## Tuning the Fermi velocity of ZrAg (P4/nmm) by varying the pressure

For ZrAg (P4/nmm), find the pressure that gives a Fermi velocity of 5.197 ×10⁵ m/s, within 0.020 ×10⁵ m/s. Method LDA, program Elk. The input structures are PBEsol relaxed structures. Runs are possible only at 0, 3, 6, 9 and 12 GPa.

Start at 9 GPa, giving 5.272 ×10⁵ m/s. The value is above target. One run does not show which way to go, so 3 GPa is tried next, giving 5.084 ×10⁵ m/s. The last two points, joined by a straight line, give about 6.6 GPa. Closest available is 6 GPa, giving 5.185 ×10⁵ m/s. That meets the target of 5.197 ×10⁵ m/s within tolerance after three runs. Search complete.